Looking for the right ionisation energy among films that contain magnesium

Here the goal is an ionisation energy of 3.902 eV, to within 0.090 eV, and the candidates are 10 films that contain magnesium. Using r2SCAN+rVV10 in VASP 6.6.1, we calculate them one at a time. Before these calculations, the structures had been relaxed with PBE.

From previous calculations, the candidates have these values of band gap:

```
candidate           crystal structure    film  band gap (eV)
MgSiP2(010)                    Pna2_1   8.1 Å           1.82
Mg2Sn(111)               antifluorite  15.7 Å           0.43
Sr2MgB2O6(100)                   C2/m   4.0 Å           3.09
MgZnO2(11-20)                    P3m1   9.9 Å           2.47
MgO(110)                    rock salt   9.0 Å           2.51
MgTi2O5(001)                     Cmcm  15.2 Å           2.61
MgS(001)                    rock salt  10.4 Å           3.51
MgSiO3(10-11)                     R-3   7.9 Å           3.70
MgZnTe2(11-20)                   P3m1   4.5 Å           3.21
Mg2BeCd2Te5(11-20)                R3m   4.5 Å           2.88
```

The choice is guided by a pattern seen earlier in films that contain magnesium. Those whose band gap is larger mostly have a higher ionisation energy. The first candidate is Mg2Sn(111), with an ionisation energy of 3.453 eV. That is too low, so the next pick has a larger band gap: MgZnO2(11-20), at 2.47 eV. It gives 6.006 eV. The result is above the target, so we turn to a crystal with a smaller band gap, namely MgSiP2(010) (1.82 eV), which gives 5.845 eV. After three runs, the search comes up empty. Going by the results so far and the rule that guided the search, the crystal we want should have a band gap between 0.43 eV and 1.82 eV, yet none of the remaining candidates falls in that window. The closest result was that of Mg2Sn(111), at 3.453 eV.